### The biaxial strain in the (0001) plane that gives Co3PtSi3Ge (R3) a chosen volume per atom

For Co3PtSi3Ge (R3), the aim is to locate the biaxial strain in the (0001) plane at which the volume per atom equals 11.608 Å³ within 0.030 Å³. The runs below were done with PET-MAD-S 1.6 in UPET. For this question the available runs cover -2.4, -1.2, 0, +1.2 and +2.4 % only.

At 0 %, the starting point, the calculation yields 11.858 Å³. So far the result is too high. It is known that stretching a crystal usually gives it more volume, so -2.4 % is the natural next step, and it gives 11.608 Å³. This result lies within the tolerance, and the search ends.